Finding a crystal with a wanted Fermi velocity among crystals of the CsCl type

This search goes through 10 crystals of the CsCl type to find one with a Fermi velocity of 7.9 ×10⁵ m/s, within 0.3 ×10⁵ m/s. The Fermi velocity is calculated with PBE+D3 in CP2K, one candidate at a time.

Since the volume per atom of each candidate was calculated earlier, we can list it right away:

| candidate | volume per atom (Å³) |
|---|---|
| ZnCu | 12.4 |
| CaHg | 26.3 |
| InAg | 21.0 |
| CdAg | 19.4 |
| SrTl | 34.1 |
| SrMg | 36.6 |
| LiPb | 22.5 |
| LiHg | 17.8 |
| BaHg | 35.6 |
| InAu | 20.7 |

What do earlier results for crystals of the CsCl type tell us? Mostly, a larger volume per atom goes together with a lower Fermi velocity, and we will let this guide the choice. The first candidate is InAg, and its Fermi velocity comes out as 12.2 ×10⁵ m/s. Because the result is too high, we choose SrTl, whose volume per atom of 34.1 Å³ is larger. Its result is 7.9 ×10⁵ m/s. That value is close enough to the target of 7.9 ×10⁵ m/s, and this crystal is the one the search was after. It took two runs.